The aim here is to find the thickness of a film with (001) faces at which Hf3CN2 (Immm) attains a mean nearest-neighbour distance of 2.2409 Å, to within 0.0020 Å. The mean nearest-neighbour distance is computed with SevenNet-l3i5 in SevenNet 0.13.0. It should be kept in mind that the calculations were restricted to 4.8, 9.6, 14.5 and 19.3 Å.

The search opens with a run at 9.6 Å, which gives 2.2113 Å.

As the result is too low and the direction of change is not yet known, a second calculation at 14.5 Å follows, giving 2.2300 Å.

The direction was correct, though the step was not large enough. At 19.3 Å, further on, the value is 2.2399 Å.

With the result now inside the tolerance, the search ends. It required three runs in all.